For TaWTeSe3 (P3m1), we look for the strain along [11-20] under uniaxial stress that brings the density to 9.311 g/cm³, within 0.006 g/cm³. Each setting is calculated with PBE+D3(BJ), using VASP. Only the following settings can be run: -2.4, -1.6, -0.8 and 0 %.

At -1.6 % the result is 9.390 g/cm³. Current value: too high. Because stretching a crystal usually lowers its density, the search moves toward -0.8 %. Result: 9.353 g/cm³. Drawing a straight line through the last two points puts the target near +0.11 %. We run at 0 %, the closest setting, and get 9.312 g/cm³. Since this lies within the tolerance, the setting is accepted and the search ends.